The target is a band gap of 0.99 eV for Sb2Se3 (Pnma), within 0.01 eV, and the setting to find is the strain along [001] under uniaxial stress. The runs used HSE06@PBE in GPAW. These values rest on structures relaxed with PBE+D3(BJ). The setup allows runs at -4.5, -3, -1.5 and 0 % and at no other settings.

The first setting is -1.5 %. The result is 1.14 eV.
The value lies above the target. To learn which way to go, a second run was made at -4.5 %, giving 0.99 eV.
That meets the target: at -4.5 % the value is 0.99 eV, after two runs.